# Adjustment of biaxial strain in the (0001) plane to meet a mean nearest-neighbour distance specification for GeSnSeS3 (P3m1)

Question: at which biaxial strain in the (0001) plane does the mean nearest-neighbour distance of GeSnSeS3 (P3m1) reach 2.5174 Å, within 0.0020 Å? Calculations with PBE+D3(BJ) in GPAW 26.7.0 are used to answer it. Runs are available only at -4.5, -3, -1.5 and 0 %.

A first calculation at -3 % returns 2.5020 Å. So far the value is too low, and stretching a crystal usually moves its atoms apart. On that basis 0 % is next. Outcome: 2.5322 Å. A straight line through the last two runs reaches the target at about -1.5 %. The nearest available setting is -1.5 %, which gives 2.5169 Å. That is within tolerance of the target, so the search stops here.